## Step by step: choosing the biaxial strain in the (001) plane for a wanted maximum zone-centre phonon frequency without LO shift in ZnHgI4 (P-4m2)

The task was to find the biaxial strain in the (001) plane that brought the maximum zone-centre phonon frequency without LO shift of ZnHgI4 (P-4m2) to 188.12 cm⁻¹, within 0.50 cm⁻¹. Each run was a PBE+D3(BJ) calculation done in VASP. We restricted ourselves to -2.4, -1.2, 0, +1.2 and +2.4 %, because no calculations could be carried out at any other setting.

The first run, at 0 %, gave 194.78 cm⁻¹.

Too high. One run did not tell us the direction, so we made a second one at +2.4 % and got 186.74 cm⁻¹.

With the target between the results at 0 % and +2.4 %, we chose +1.2 % as the next setting. It gave 187.90 cm⁻¹.

This met the target of 188.12 cm⁻¹ within the tolerance, so we stopped.

If we interpolated between our runs, exactly 188.12 cm⁻¹ would come at about +1.16 %.